Tuning the strain normal to the plane of Si2GeO6 (C222) by biaxial strain in the (010) plane

For Si2GeO6 (C222), the biaxial strain in the (010) plane is sought at which the strain normal to the plane equals 2.4 % within a tolerance of 0.3 %. The calculations use LDA in VASP 6.6.1. At settings other than -2, -1, +1 and +2 %, no runs could be done.

The first run, at -1 %, gives 1.3 %.
It is known that a crystal that is stretched in a plane usually gets thinner across it. With the current value too low, the search therefore moves to -2 %, where the result is 2.6 %.
This lies within the tolerance, and the search ends after two runs.
Between the runs, exactly 2.4 % is reached at an interpolated setting of about -1.85 %.